Question for this entry: at which share of In replaced by Al does the mean nearest-neighbour distance of GaInAs2 (P3m1) come to 2.47 Å (within 0.01 Å)? I answer it with SevenNet-l3i5+D3(BJ) runs in SevenNet 0.13.0. For this, I am restricted to runs at 0, 33.3, 66.7 and 100 %.

Run 1 at 0 %: 2.52 Å. My starting point was already at the end of the range, and the result there was too high. That leaves only one direction to go, so the next run was 33.3 %, which gave 2.49 Å. A straight line through the last two runs reaches the target at about 56 %. The nearest setting available is 66.7 %, which gives 2.47 Å. Close enough to 2.47 Å. Search done.